At which biaxial strain in the (001) plane does the density of Hg5Te3Se2 (R3m) come to 7.33 g/cm³, give or take 0.01 g/cm³? We answer this with SevenNet-l3i5 runs in SevenNet. The available settings are limited to 0, +1, +2 and +3 %, and the answer must be sought among these.

First run at 0 %: 7.42 g/cm³. The value so far is too high. Since stretching a crystal usually lowers its density, the next run uses +2 %, which gives 7.25 g/cm³. A straight line through the last two runs hits the target at about +1.1 %. The nearest available setting is +1 %, which gives 7.33 g/cm³. Close enough to 7.33 g/cm³, so we're done.